### Screening crystals of space group R3m for a target c-axis lattice thermal conductivity at 300 K

The task is to find which of 11 crystals of space group R3m has a c-axis lattice thermal conductivity at 300 K of 23.0 W/(m K), within 1.0 W/(m K). We shall calculate the c-axis lattice thermal conductivity at 300 K with PET-MAD-S 1.6 in UPET, taking one candidate after another.

The table below lists the mean atomic mass of each candidate, which is already known.

```
candidate    mean atomic mass (u)
Al3Ga2As3P2                    51
AlInBi2                       140
Al2GaIn2As5                    73
In7Sb2As4P                     98
GaSiP                          43
Ga7Sb6As                       92
Ge5Sn3                         90
Al3GaInAs5                     64
In5SbAsP3                      86
AlSiP                          29
CuGeAsTe                       85
```

We can use earlier results for crystals of space group R3m here: those with a higher mean atomic mass mostly have a lower c-axis lattice thermal conductivity at 300 K, so this guides the choice. First, In5SbAsP3: the calculation gives 7.8 W/(m K). Since the value is too low, we look for a lower mean atomic mass. Al3GaInAs5 has 64 u, and its result is 12.7 W/(m K). That is too low, so we pick a crystal with a lower mean atomic mass: Al3Ga2As3P2, whose mean atomic mass is 51 u. It gives 22.8 W/(m K). That is close enough to the target of 23.0 W/(m K), so the search ends with this crystal.